The target is a density of 10.02 g/cm³ for PaO2 (fluorite), with a tolerance of 0.20 g/cm³. We vary the share of O replaced by S and compute each setting with MACE-MPA-0 in MACE 0.3.16. We restrict the calculations to the settings 0, 25, 50, 87.5 and 100 %, since the setup admits no others.

We start at 0 % and obtain 10.63 g/cm³. With the first setting at the edge of the range and its value too high, the search has only one direction to go. It proceeds to 50 %, which gives 8.38 g/cm³. A linear estimate from the last two runs places the target near 14 %. We run at 25 %, the closest setting available, and obtain 9.44 g/cm³. Neither 0 % nor 25 % gives a result within the tolerance, although the target of 10.02 g/cm³ lies between them and no setting exists in between. The closer of the two is 25 % with 9.44 g/cm³. Drawing a straight line between both results, we estimate 13 %.